Ga2In2As3P (Pm): biaxial strain in the (001) plane for a specified density

Goal: a density of 5.449 g/cm³ for Ga2In2As3P (Pm), within 0.010 g/cm³, set by biaxial strain in the (001) plane. All runs are PBEsol calculations in VASP. Only the following settings are available for runs: -3.6, -2.4, -1.2 and 0 %.

Run 1 is at 0 %: 5.279 g/cm³.

The value is too low. Since stretching a crystal usually lowers its density, the next run uses -2.4 %, which gives 5.452 g/cm³. The target is met within the tolerance, which ends the search.